Candidates: 15 films that contain potassium. The surface energy of each is calculated in turn with PBEsol in GPAW until one reaches 0.41 J/m² within 0.02 J/m². Mean nearest-neighbour distance for each candidate, from earlier calculations:

```
candidate        crystal structure    film  mean nearest-neighbour distance (Å)
KLuF4(11-20)                  R-3m   5.8 Å                                 2.19
KZnP(11-20)               P6_3/mmc   4.0 Å                                 2.53
KLiZnS2(100)                 I-4m2   5.9 Å                                 2.44
KTlCl2(10-10)                P-3m1   7.5 Å                                 2.96
KLaTiO4(100)                P4/nmm   5.7 Å                                 2.09
K4ZnAsP(11-20)                 R3m   8.5 Å                                 2.77
K2PtC2(11-20)                P-3m1   7.6 Å                                 2.02
KCrS2(11-20)                  R-3m   7.2 Å                                 2.50
K2HgAs(10-10)             P6_3/mmc   9.0 Å                                 3.09
KZnBi(100)                  P4/nmm   9.4 Å                                 2.97
KIn3(110)                    Fm-3m   5.4 Å                                 3.15
KAg2SbTe4(100)               I-42m   7.3 Å                                 2.78
K2Be2AsP(11-20)              P-6m2   5.7 Å                                 2.42
KInS2(110)                   I-42d  10.1 Å                                 2.58
RbK5Cl6(010)                  C2/m  20.0 Å                                 3.08
```

Earlier results for films that contain potassium show that a larger mean nearest-neighbour distance mostly goes with a lower surface energy. This guides the choice among films that contain potassium.

KZnP(11-20) is calculated first. Its surface energy is 0.54 J/m².

Since the value exceeds the target, K4ZnAsP(11-20) is chosen next for its larger mean nearest-neighbour distance of 2.77 Å. Result: 0.33 J/m².

Since the value falls short of the target, KInS2(110) is chosen next for its smaller mean nearest-neighbour distance of 2.58 Å. Result: 0.40 J/m².

This crystal meets the target of 0.41 J/m² within tolerance. The search ends after three runs.